## Tuning the density of MgSnSeS (P-6m2) by pressure

Target: a density of 3.953 g/cm³ for MgSnSeS (P-6m2), within 0.040 g/cm³. Calculations with rev-vdW-DF2 in VASP search over pressure. Only the settings 0, 1.5, 3, 4.5 and 6 GPa are available for runs.

The search starts at 6 GPa and gets 4.094 g/cm³.

The value so far is too high. Since pressure raises the density, the next run uses 3 GPa, which gives 3.798 g/cm³.

A straight line through the last two runs reaches the target at about 4.6 GPa. The nearest available setting, 4.5 GPa, gives 3.946 g/cm³.

That is close enough to 3.953 g/cm³, within tolerance, so no further run is made.